The task is to find, among 9 crystals that contain tin, a crystal whose band gap is 4.448 eV, to within 0.200 eV. Each candidate is calculated in turn with GLLB-SC in GPAW 26.7.0. The crystal structures were relaxed beforehand with PBEsol, a different method from the one used for these values. The table below gives the known mean atomic mass of each candidate.

```
candidate              mean atomic mass (u)
Cu2ZnSnS4 (I-4)                        54.9
Ge2SnPbBi4Te10 (P1)                   143.5
SnO2 (Fd-3m)                           50.2
HfPdSn (half-Heusler)                 134.5
GeSnSeS (Pmc2_1)                       75.6
Hf3SnO8 (P-4m2)                        65.2
Ge2SnO6 (C222)                         40.0
SiSnSe2S2 (C2)                         61.5
GeSn2N4 (Pm)                           52.3
```

The choice is guided by earlier results for crystals that contain tin. In these, a higher mean atomic mass mostly comes with a smaller band gap.

Our first choice is GeSn2N4, and its band gap turns out to be 1.654 eV. As the value falls short of the target, a crystal with a lower mean atomic mass is chosen next. This is Ge2SnO6, at 40.0 u, and the result is 5.338 eV. A straight line through the last two results puts the target at a mean atomic mass of about 43.0 u. Of the remaining candidates, SnO2 comes nearest, with 50.2 u, and gives 4.554 eV. Since the result lies within the tolerance of the target, this is the crystal we were searching for.